**Finding the biaxial strain in the (0001) plane that gives Ga3InSbN3 (P3m1) a chosen density**

At which biaxial strain in the (0001) plane does Ga3InSbN3 (P3m1) reach a density of 6.66 g/cm³, within 0.02 g/cm³? We answer this with GFN1-xTB calculations in tblite 0.8.0. Any run has to use one of -2, -1, 0, +1 and +2 %.

Starting at 0 %, the calculation yields 6.50 g/cm³. The value so far is too low. Since stretching a crystal usually lowers its density, the next run uses -2 %, which gives 6.70 g/cm³. Next comes -1 %, between -2 % and 0 %, where the target lies. It gives 6.60 g/cm³. Since 6.66 g/cm³ falls between the results for the neighbouring settings -2 % and -1 %, and neither is within the tolerance, the search stops here. The nearer result is that of -2 %, 6.70 g/cm³. A straight line between the two reaches the target at roughly -1.6 %.